The search covers 14 crystals of two elements, looking for a minimum direct gap of 3.4 eV within 0.2 eV, and each candidate is calculated individually with r2SCAN+D3(BJ) in VASP. Before these calculations, all structures had been relaxed with PBE. Each candidate comes with a known mean atomic mass, listed here.

| candidate | structure | mean atomic mass (u) |
|---|---|---|
| SiO2 | I-4 | 20 |
| SnSe2 | P6_222 | 92 |
| SiO2 | P3_221 | 20 |
| SiO2 | P4_12_12 | 20 |
| In2O3 | Pbcn | 56 |
| SnO2 | P6_222 | 50 |
| SnO2 | I4_1/amd | 50 |
| Ge3N4 | Fd-3m | 39 |
| SnO2 | rutile | 50 |
| Ba2S3 | I4_1md | 74 |
| Si2C3 | I-4m2 | 18 |
| SiO2 | I4_1/amd | 20 |
| GeSe2 | I-42d | 77 |
| BAs | zinc blende | 43 |

Among crystals of two elements, earlier results indicate that a higher mean atomic mass usually goes with a smaller minimum direct gap. That trend is used to guide the search.

For the first candidate, SnO2 (P6_222), the calculated minimum direct gap is 2.4 eV. The value falls short, so the next choice is BAs, whose mean atomic mass of 43 u is lower. Its result is 3.4 eV. This is the crystal we were looking for, so the search stops here.